**Screening crystals that contain tin for a target mean nearest-neighbour distance**

Here we search for a mean nearest-neighbour distance of 3.0299 Å, within 0.0400 Å, among 12 crystals that contain tin. Candidates are calculated one at a time with MACE-MPA-0 in MACE 0.3.16. The following table gives the known mean atomic mass for each candidate.

```
candidate            mean atomic mass (u)
K2Sn2O3 (R-3m)                         52
Cs2SnPbBr6 (P4/mmm)                   107
CaCdSn (P-62m)                         90
Ge6SnC (Pm)                            71
GeSnO4 (P-4m2)                         43
BaSrSn2S6 (P-6m2)                      65
SiGe2SnO8 (Pm)                         35
Pt3SnTe8 (P-3m1)                      144
ZrNi2Sn (P6_3/mmc)                     82
Ni3Sn (Pmmn)                           74
ZrTi2SnO8 (P-4m2)                      36
Si4Ge2SnC3 (P3m1)                      41
```

Among crystals that contain tin, earlier results show the mean nearest-neighbour distance mostly rising with the mean atomic mass: a higher mean atomic mass usually means a larger mean nearest-neighbour distance. This guides the search.

First we calculate ZrNi2Sn and obtain 2.6131 Å. We need a higher result, which points to a higher mean atomic mass. Cs2SnPbBr6, with 107 u, gives 3.2100 Å. Fitting a straight line through the last two results, the target lies near a mean atomic mass of 99 u. So we try CaCdSn, with a mean atomic mass of 90 u, and obtain 3.0551 Å. This is within the tolerance, so this crystal is the one we were looking for.